Which biaxial strain in the (010) plane gives LuTiClO3 (C2/m) a strain normal to the plane of -1.06 %, within 0.10 %? Runs with PBE in VASP settle it. Runs are possible only at the following settings: -1.6, -0.8, +0.8 and +1.6 %.

At -1.6 % the result is 1.13 %. The current value is too high. It is known that a crystal that is stretched in a plane usually gets thinner across it. This points to -0.8 %, and the run there gives 0.56 %. A straight line through the last two runs reaches the target at about +1.47 %. The nearest available setting is +1.6 %, which gives -1.08 %. Close enough to the target. Search finished after three runs.